Tuning the lattice parameter a of TaSbP2I2 (P-6m2) by pressure

At what pressure is the lattice parameter a of TaSbP2I2 (P-6m2) equal to 3.7819 Å, within 0.0020 Å? PBE+D3(BJ) calculations in GPAW give the answer. Calculations can be done at 0, 0.5, 1, 1.5 and 2 GPa and at no other setting.

The search starts at 0 GPa, with a result of 3.8232 Å. 0.5 GPa comes next, because pressure usually shortens the lattice parameters and the value so far is too high. It gives 3.8121 Å. By a straight line through the last two points, the target lies at about 1.86 GPa. 2 GPa is the nearest setting and gives 3.7810 Å. Close enough to the target. Search finished after three runs.